This search asks which of 10 crystals that contain platinum has a mean nearest-neighbour distance of 2.61 Å, within 0.01 Å. We calculate the mean nearest-neighbour distance with LDA in GPAW, one candidate at a time. The following table gives the known mean atomic mass for all candidates.

```
candidate         mean atomic mass (u)
TiAlCuPt (F-43m)                  83.4
HfPtSe2S2 (Pm)                    99.3
HfPtS4 (P2/m)                     83.6
CaPt2P2 (I4/mmm)                  98.4
AlCuPt2 (P4/mmm)                 120.2
NbAlCuPt (F-43m)                  94.6
PtRu (P4/mmm)                    148.1
Pt5Mo (Cm)                       178.6
VPt (P4/mmm)                     123.0
Pt3IrMo4 (Pmm2)                  145.2
```

Among crystals that contain platinum, a higher mean atomic mass mostly goes with a larger mean nearest-neighbour distance, according to earlier results. The search uses this to pick candidates.

First, we calculate NbAlCuPt and obtain 2.66 Å. That is too high, so the next candidate has a lower mean atomic mass: TiAlCuPt, at 83.4 u. It gives 2.61 Å. That matches the target of 2.61 Å within the tolerance, and the search ends after two runs.